In this example we wanted to know at which share of Pb replaced by Sr the band gap of PbS (rock salt) reached 0.35 eV, within 0.05 eV. We answered this with MVS calculations in VASP. Before these calculations, the crystal structures had been relaxed with PBEsol. We could only run calculations at 0, 25, 50, 75 and 100 %, so we limited the search to these settings.

We started at 75 % and got 1.60 eV. That was too high. To learn which way the value changed, we ran a second calculation at 50 %, which gave 0.98 eV.

A straight line through the last two runs reached the target at about 25 %. The nearest setting available was 25 %, which gave 0.49 eV. The direction was right and the step too small. A run further on, at 0 %, gave 0.37 eV. That was close enough, and the search ended here.